Searching crystals that contain antimony for a target density

The aim was to find, among 14 crystals that contain antimony, a crystal whose density equals 5.968 g/cm³ to within 0.100 g/cm³. Each candidate was calculated in turn using PBE in VASP 6.6.1.

The mean atomic mass, which is already known for every candidate, is listed below.

| candidate | mean atomic mass (u) |
|---|---|
| CsK3Cd4Sb4 (P2/m) | 99 |
| Al4SbP3 (Pmm2) | 40 |
| Al3Ga2Sb2As3 (Cm) | 69 |
| RuSb4 (P2_1/c) | 118 |
| InB2Sb3 (P3m1) | 84 |
| GaInSbN (P222_1) | 80 |
| InAlSb2 (P-4m2) | 96 |
| AlGa2InSbAs3 (P3m1) | 78 |
| Pt5PbSb (P4/mmm) | 186 |
| Al2Ga2Sb3As (C2) | 79 |
| AlInSbP (P3m1) | 74 |
| Ga4BiSb3 (Amm2) | 107 |
| Sb3As (R-3m) | 110 |
| Fe2BiSbO6 (Cm) | 54 |

For crystals that contain antimony, previous calculations indicate that those with a higher mean atomic mass mostly also have a higher density, and the next candidate was chosen on this basis.

1. For the first candidate, Al3Ga2Sb2As3, the calculation gave 4.370 g/cm³.
2. To raise the value, a candidate with a higher mean atomic mass was selected. InB2Sb3, with 84 u, gave 5.904 g/cm³.

As the value lies within the tolerance, this is the crystal sought, found after two runs.